**Finding the biaxial strain in the (110) plane that sets the in-plane stress of LaAlO3 (cubic perovskite)**

The task is to find the biaxial strain in the (110) plane at which LaAlO3 (cubic perovskite) has an in-plane stress of 9.35 GPa, within 1.00 GPa. Each trial is a PBEsol calculation in GPAW 26.7.0. The settings at which a run can be made are -3, -1.5, +1.5 and +3 %, and none besides.

The first run, at −3 %, gives −15.56 GPa. Our value is too low at this stage. Since more stretching needs more tensile stress, the next setting to try is +1.5 %, and it gives 6.39 GPa. The last step went the right way but not far enough, so we go further, to +3 %. This gives 11.96 GPa. Between +1.5 % and +3 % there are no further settings, and although their results straddle 9.35 GPa, neither is close enough. We report +3 % as the closest, at 11.96 GPa. Drawing a straight line between the two results, the target would be met at about +2.3 %.